## Tuning the volume per atom of Lu (hcp) by biaxial strain in the (0001) plane

This search looks for the biaxial strain in the (0001) plane at which Lu (hcp) has a volume per atom of 29.47 Å³, within 0.07 Å³. Each run uses r2SCAN in the unnamed code. Runs are available only at 0, +1, +2 and +3 %.

The first run, at +3 %, gives 30.38 Å³.

So far the result is too high. Because stretching a crystal usually gives it more volume, the search moved to +2 %. That run gave 29.91 Å³.

From a straight line through the last two runs, the target lies at about +1.1 %. At +1 %, the nearest setting, the result is 29.45 Å³.

This value lies close enough to the target of 29.47 Å³. The search is complete.

Below is a table of all runs from this description, listed in order of execution.

| strain (%) | volume per atom (Å³) |
|---|---|
| 3 | 30.38 |
| 2 | 29.91 |
| 1 | 29.45 |